Screening of crystals of space group Imm2 that contain selenium for a target density

For 17 crystals of space group Imm2 that contain selenium, the density is computed one by one with PBEsol using the unnamed code, until a value of 6.2 g/cm³ within 0.1 g/cm³ is found. Each candidate is listed with its mean atomic mass, which is known beforehand.

| candidate | mean atomic mass (u) |
|---|---|
| Cd4HgTe4Se | 124.0 |
| Hg3Te2Se | 156.0 |
| MgBe4Se4S | 40.8 |
| GeBi2Te2Se2 | 129.1 |
| Sc2GeTe3Se | 89.2 |
| ZnCd2SeS2 | 72.2 |
| Be4CdSe4S | 49.6 |
| Nb2P2SeS | 59.8 |
| Nb2SeC | 69.2 |
| GeBi2Te3Se | 136.1 |
| LiIn2BiSeS | 92.8 |
| Zn4CdTeSe4 | 81.7 |
| Ba3In2Se3O3 | 84.2 |
| Zn4CdTe4Se | 96.3 |
| GeSb2Te3Se | 111.1 |
| ZnCd3SeS3 | 72.2 |
| MgCd2SeS2 | 65.4 |

Earlier results for crystals of space group Imm2 that contain selenium show that a higher mean atomic mass mostly goes with a higher density. This is used to guide the choice of candidates.

The first candidate is Hg3Te2Se, and its density comes out as 8.0 g/cm³. The value exceeds the target. Next, GeSb2Te3Se is chosen for its lower mean atomic mass (111.1 u), and 6.1 g/cm³ is obtained. This crystal is accordingly taken as the one that was looked for, and no further crystals are examined.